For Cs2ZrZn3F12 (R-3m), we seek the biaxial strain in the (0001) plane giving a volume per atom of 17.216 Å³, with a tolerance of 0.040 Å³, from r2SCAN calculations carried out in VASP 6.6.1. Calculations are available only at 0, +1.2, +2.4 and +3.6 %.

A first run at 0 % returns 16.967 Å³. It is known that stretching a crystal usually gives it more volume. As the result was too low, the search moved to +2.4 % and obtained 17.457 Å³.

A straight line through the last two runs reaches the target at about +1.2 %. The nearest available setting, +1.2 %, gives 17.209 Å³. This result lies within the tolerance, which ends the search after three runs.